### Screening crystals that contain zirconium by band gap

The search is among 11 crystals that contain zirconium. The target is a band gap of 0.52 eV, within 0.04 eV. Calculations are made singly, with GFN1-xTB in tblite.

For each candidate, mean nearest-neighbour distance has already been calculated. The results are given in the table.

| candidate | structure | mean nearest-neighbour distance (Å) |
|---|---|---|
| ZrS2 | Pa-3 | 2.576 |
| Zr3HfSe8 | C222 | 2.621 |
| ZrSi5N8 | Pm | 1.774 |
| Zr2HfTiS8 | C222 | 2.459 |
| ZrSi2N4 | Imma | 1.877 |
| ZrS2 | Pca2_1 | 2.543 |
| ZrSi4C5 | I-4 | 1.956 |
| ZrSi4GeN8 | F-43m | 1.928 |
| ZrSi5N8 | R-3m | 1.862 |
| Zr3HfSe8 | P1 | 2.666 |
| ZrNbMo4S12 | Cm | 2.453 |

Earlier results are available for crystals that contain zirconium. They show that those with a larger mean nearest-neighbour distance mostly have a smaller band gap, and the candidates are chosen accordingly.

The search begins with Zr2HfTiS8. It gives 0.58 eV. The result is too high. A larger mean nearest-neighbour distance is therefore sought. ZrS2 (Pca2_1) is chosen (2.543 Å), and it gives 0.67 eV. The rule of thumb fails for ZrS2 (Pca2_1). Its result lies further from the target. The mean nearest-neighbour distance alone is not enough. The search proceeds. Because the result is too high, Zr3HfSe8 (C222) is calculated next, as its mean nearest-neighbour distance of 2.621 Å is larger. It gives 0.53 eV. This is the crystal that was looked for, and the search ends.